### The minimum direct gap of WTeSe (single layer) and the strain along a shortest lattice vector under uniaxial stress needed to reach a given value

For WTeSe (single layer), we look for the strain along a shortest lattice vector under uniaxial stress that brings the minimum direct gap to 1.45 eV, allowing a deviation of 0.01 eV, and we do so by running PBEsol calculations in GPAW. In answering this, we are restricted to the settings at which a run can be made, namely 0, +0.75, +1.5 and +2.25 %.

Our first run is made at 0 % and returns 1.50 eV. The first run was made at one end of the range of settings, and its value came out too high. Only settings on one side of it are left to try, so we turn next to +0.75 %, which gives 1.45 eV. Since this is within the tolerance of the target, the search ends at this point.